At which biaxial strain in the (010) plane does the volume per atom of TaNbP2 (Imm2) reach 16.051 Å³, within 0.040 Å³? We answer this with r2SCAN calculations in VASP 6.6.1. We can run the calculation at -2.4, -1.2, 0, +1.2 and +2.4 %, but not at any other setting.

Starting from 0 %, the calculation returns 15.841 Å³.

The current result is too low, and stretching a crystal usually gives it more volume. The search accordingly continues with +1.2 % and obtains 16.072 Å³.

The result is close enough to 16.051 Å³, and no further runs are needed.